Calculations with PBE+D3(BJ) in VASP are used, one candidate at a time, to find which of 8 crystals of space group R3m has an effective electron mass of 0.832 mₑ to within 0.030 mₑ.

From earlier calculations, the band gap is available for every candidate. These values appear in the table that follows.

| candidate | band gap (eV) |
|---|---|
| Zn2AsI | 0.357 |
| Mg2AsI | 0.815 |
| LiInPCl | 1.010 |
| YVBr2N2 | 0.912 |
| TaVW2O11 | 1.352 |
| Mg2PI | 1.151 |
| Mg2SbI | 0.336 |
| WS2 | 0.916 |

As earlier results for crystals of space group R3m show, those with a larger band gap tend to have a larger effective electron mass, which serves as a guide in choosing candidates.

The first candidate is WS2, with an effective electron mass of 0.528 mₑ.

The result is too low, so the next candidate should have a larger band gap: Mg2PI, at 1.151 eV, which gives 0.193 mₑ.

Contrary to expectation, the value for Mg2PI moves away from the target. Clearly band gap is not the only factor, and the search continues. With the value too low, TaVW2O11 follows, having a larger band gap of 1.352 eV. It gives 0.840 mₑ.

This crystal is therefore the one that was sought.